The question was at which strain along [1-100] under uniaxial stress ZnO (wurtzite) would have a transverse strain of −0.37 %, to within 0.08 %. Calculations with Tersoff in LAMMPS were used to answer it. For this question, the available settings were -2, -1, +1 and +2 %, and each run used one of these values.

The first setting tried was +2 %, and the result was −0.77 %. At this point the value was too low. From physics, a crystal that is stretched in one direction usually shrinks across it. Following this, −1 % was run next and gave 0.35 %. A linear estimate from the last two runs put the target at about +0.9 %. The closest setting available was +1 %, and the run there gave −0.36 %. The result was within the tolerance, and the search ended here after three runs.